## How to set the biaxial strain in the (010) plane so that Al4SbAs3 (Cm) reaches a chosen band gap

To find the biaxial strain in the (010) plane that brings the band gap of Al4SbAs3 (Cm) to 1.41 eV (within 0.04 eV), I ran a series of HSE06@PBE calculations with GPAW. The crystal structures were relaxed beforehand with PBEsol, not with the method used for these values. For this one, runs can be done at 0, +1.5, +3 and +4.5 % and nowhere in between.

The run at 0 % is the starting point, and it yields 1.62 eV.

Too high on the first try, and that try was already at one end of the range. So the remaining candidates all lie on one side, and the next run uses +1.5 %, giving 1.50 eV.

The linear estimate through the last two runs is about +2.6 %. Running the nearest setting, +3 %, gives 1.28 eV.

So the search finishes without a setting that works. The target 1.41 eV lies between the values for the adjacent settings +1.5 % and +3 %, and neither is within tolerance. +1.5 % is the nearer of the two at 1.50 eV. Drawing a straight line between them gives an estimate of about +2.1 %.